Which of 14 films that contain tellurium has an electron affinity of 4.3 eV, within 0.1 eV? To find out, we calculate the electron affinity with PBEsol in VASP, one candidate at a time. The table below collects the band gap of each candidate, taken from earlier calculations.

| candidate | crystal structure | film | band gap (eV) |
|---|---|---|---|
| Pb5Te3Se2(010) | C2/m | 12.6 Å | 0.86 |
| Ge2TeSe(11-20) | R3m | 4.1 Å | 0.52 |
| KAg2SbTe4(100) | I-42m | 14.6 Å | 0.47 |
| Ge3Sn2Te3Se2(010) | Cm | 6.3 Å | 0.20 |
| Ge3TeSeS(010) | Cm | 7.9 Å | 0.73 |
| AgIrTe4(010) | P2_1/c | 6.6 Å | 0.20 |
| Pb2TeS(11-20) | R-3m | 8.7 Å | 1.06 |
| CdAg2SiTe4(100) | I-42m | 9.4 Å | 0.51 |
| AgInTe2(11-20) | R3m | 4.4 Å | 0.75 |
| SnPbTeS(11-20) | R3m | 8.6 Å | 0.81 |
| MgTe(110) | rock salt | 4.2 Å | 1.44 |
| Sr5TeSe4(100) | I4/m | 14.9 Å | 1.83 |
| ZnBe3Cd2Te3Se3(10-10) | P31m | 6.1 Å | 2.04 |
| PbTe(110) | rock salt | 11.5 Å | 0.24 |

Earlier results for films that contain tellurium offer a useful guide: those with a larger band gap mostly have a smaller electron affinity.

1. The search begins with Ge2TeSe(11-20), giving 4.1 eV.
2. The result is below the target, so we turn to a crystal with a smaller band gap, namely PbTe(110) (0.24 eV), which gives 4.3 eV.

That matches the target of 4.3 eV, so this crystal is the one the search was after.